# Selection from crystals of space group P-3m1 that contain nitrogen by Fermi velocity

Which of 8 crystals of space group P-3m1 that contain nitrogen has a Fermi velocity of 5.745 ×10⁵ m/s, within 0.090 ×10⁵ m/s, is examined here with PBE+SOC in FLEUR MaX-R8.1, the Fermi velocity being calculated for one candidate at a time. The calculations were carried out on structures that had already been relaxed with PBE.

The mean atomic mass is already known for each candidate and is listed in the following table.

```
candidate  mean atomic mass (u)
ZrMoN2                    53.80
VMoN2                     43.73
WMoN2                     76.95
RuMoN2                    56.26
NbMoN2                    54.22
HfMoN2                    75.61
TaMoN2                    76.23
TiMoN2                    42.96
```

For crystals of space group P-3m1 that contain nitrogen, it is known from earlier results that the Fermi velocity is mostly higher where the mean atomic mass is higher. This relation served as a guide in the search.

1. A value of 7.039 ×10⁵ m/s is found for the first candidate, WMoN2.
2. This result is too high, so a crystal with a lower mean atomic mass is taken next: RuMoN2, with a mean atomic mass of 56.26 u. It gives 3.622 ×10⁵ m/s.
3. The result lies below the target. Accordingly, TaMoN2, whose mean atomic mass of 76.23 u is higher, is calculated next and gives 5.743 ×10⁵ m/s.

This crystal is therefore the one that was sought, and the search was concluded after three runs.